Search log for BaTiO3 (P4mm): which biaxial strain in the (100) plane gives a volume per atom of 12.80 Å³, with a tolerance of 0.02 Å³? Each point is an r2SCAN+D3(BJ) calculation in the unnamed plane-wave code. Of all possible settings, only 0, +0.8, +1.6 and +2.4 % can be used in a run.

At +0.8 %, the first calculation returns 12.94 Å³.

Result too high at this point. It is known that stretching a crystal usually gives it more volume. Following that, 0 % was tried and gave 12.80 Å³.

This meets the tolerance. Search finished.